Screening crystals of four elements by effective hole mass

Among 10 crystals of four elements, I search for an effective hole mass of 0.410 mₑ within 0.080 mₑ, using vdW-DF-C09 in SIESTA 5.4.2 for one candidate after another. I list below the band gap of each candidate, as known from earlier calculations.

```
candidate,structure,band gap (eV)
SiGeSn2O8,C2/m,0.9
Li2ZnSnS4,I-42m,1.7
ScNbP2I2,Pm,0.5
Li2TaNbO6,R3,3.4
MgPb2TeSe2,P-3m1,0.5
Ca2ZnWO6,P2_1/c,3.1
Ga7InAs3P5,Cm,0.9
Al2CuPSe2,I-4m2,1.0
MgZnCd2S4,Cm,1.7
Ge2As2Te4S,R3m,0.3
```

I chose candidates with this in mind: among crystals of four elements, earlier results show that the effective hole mass is mostly larger where the band gap is larger.

Starting with Li2ZnSnS4, I obtain an effective hole mass of 0.572 mₑ.

The result is too high. I move to a smaller band gap and try Al2CuPSe2 (1.0 eV), which gives 0.452 mₑ.

This crystal meets the target of 0.410 mₑ, which ends the search.